We looked for a formation energy of −0.537 eV/atom, within 0.100 eV/atom, among 12 crystals of space group P2/m. One candidate at a time was calculated with PBE in the unnamed plane-wave code. Earlier calculations provide the volume per atom for every candidate. These values are given in the following table.

```json
[
  {"candidate": "Ti3VO8", "volume per atom (Å³)": 10.52},
  {"candidate": "Ti3TaO8", "volume per atom (Å³)": 11.11},
  {"candidate": "TaVW2", "volume per atom (Å³)": 15.94},
  {"candidate": "SiGe3O8", "volume per atom (Å³)": 9.31},
  {"candidate": "ZrHf3O8", "volume per atom (Å³)": 12.91},
  {"candidate": "Pb4TeSeO2", "volume per atom (Å³)": 24.56},
  {"candidate": "Ca3ZnCu2O6", "volume per atom (Å³)": 12.22},
  {"candidate": "Zr2HfTiN4", "volume per atom (Å³)": 11.46},
  {"candidate": "Cd4Te2SeS", "volume per atom (Å³)": 25.40},
  {"candidate": "Ti3NbO8", "volume per atom (Å³)": 11.00},
  {"candidate": "NaFe2S4", "volume per atom (Å³)": 18.65},
  {"candidate": "TiTaAl2", "volume per atom (Å³)": 17.03}
]
```

In earlier results for crystals of space group P2/m, crystals whose volume per atom is larger mostly have a higher formation energy. We rely on this trend when selecting candidates.

Ca3ZnCu2O6 was calculated first and gave a formation energy of −1.840 eV/atom.

Since the value was below the target, we chose a crystal with a larger volume per atom. The choice was NaFe2S4, at 18.65 Å³, which gave −0.549 eV/atom.

It is therefore the crystal that was looked for. The search required two runs.